Among 14 crystals that contain hafnium, we look for an elastic constant C33 of 337 GPa, allowing 20 GPa. Candidates are calculated one after another with PET-OMAD-S in UPET 0.3.1. For each candidate, the formation energy is already known from earlier calculations:

| candidate | formation energy (eV/atom) |
|---|---|
| HfNbAlC (P-3m1) | -0.64 |
| ZrHfTi2N4 (R3m) | -1.93 |
| HfTi2SiC4 (P3m1) | -0.12 |
| HfMoC2 (P-3m1) | -0.17 |
| ZrHf2C3 (I4/mmm) | -0.98 |
| Hf3AlB8 (P6/mmm) | -0.77 |
| HfV4Si3 (I4/mcm) | -0.49 |
| Hf2Cd (I4/mmm) | -0.11 |
| Hf2Si2PBr (P4mm) | -0.83 |
| HfTiNb2C2N2 (P3m1) | -1.17 |
| Hf3TiCN3 (P4mm) | -1.72 |
| HfCuAgHgS4 (I-4) | -0.61 |
| Hf3Si3N8 (R3) | -1.28 |
| HfTi3B8 (P6/mmm) | -1.09 |

For crystals that contain hafnium, earlier results suggest that the elastic constant C33 is mostly lower where the formation energy is higher, and the search follows this trend.

1. Our first calculation, for HfV4Si3, yields 280 GPa.
2. Since the value falls short, we try HfNbAlC, whose formation energy is lower at -0.64 eV/atom. It gives 252 GPa.
3. Against expectation, HfNbAlC moved the result away from the target. The formation energy is clearly only part of the picture, and we continue. Since the value falls short, we try ZrHf2C3, whose formation energy is lower at -0.98 eV/atom. It gives 504 GPa.
4. The last two results point, on a straight line, to a formation energy of about -0.75 eV/atom. The nearest remaining crystal is Hf3AlB8, with -0.77 eV/atom, giving 350 GPa.

The target is met by Hf3AlB8, with 350 GPa, after four runs.